The task is to tune the thickness of a film with (100) faces for WO3 (P4/ncc) until its minimum direct gap is 2.788 eV, give or take 0.080 eV. Each run is a PBE calculation in Quantum ESPRESSO 7.5. The available settings are 5.3, 8, 10.7 and 13.4 Å. No other values can be run.

We start at 10.7 Å. The result is 1.452 eV.
The value is too low. We do not yet know the direction, so we try 5.3 Å. This gives 2.737 eV.
This meets the target of 2.788 eV. The search took two runs.